Calculations with MACE-MPA-0 in MACE are made for one candidate after another, to find which of 13 crystals that contain tin has a maximum zone-centre phonon frequency without LO shift of 193.95 cm⁻¹ within 20.00 cm⁻¹. The table below lists the volume per atom for each candidate, taken from earlier calculations.

```
candidate,structure,volume per atom (Å³)
Ge4SnSe5,I4/mmm,23.729
Sn2Pb2Te3Se,Pmmm,32.863
GeSnO3,Amm2,13.905
Cu4SiGeSn2O12,R3,10.451
CuRh2Sn,Heusler,15.056
Sr3ZrSn2O9,Cmmm,14.178
HfTiSn2O8,I-42m,11.382
SnPb4Se2S3,I4/mmm,28.089
BaSn3Pb2O9,P4/mmm,14.210
AuPdSn6Bi2,C2,26.599
InSnO4,I-4m2,15.169
CaHgSnSe3,P-6,34.595
SrSn2PbO6,I4mm,14.116
```

For crystals that contain tin, previous results indicate that the maximum zone-centre phonon frequency without LO shift is mostly lower where the volume per atom is larger. Candidates are chosen accordingly. The calculation for GeSnO3, the first candidate, gives a maximum zone-centre phonon frequency without LO shift of 670.35 cm⁻¹. The value lies above the target. The next candidate has a larger volume per atom: AuPdSn6Bi2, at 26.599 Å³, which gives 127.88 cm⁻¹. From a straight line through the last two points, a volume per atom of about 25.053 Å³ is expected to meet the target. Ge4SnSe5 comes closest at 23.729 Å³ and gives 175.75 cm⁻¹. This crystal fulfils the requirement. No further candidates are examined.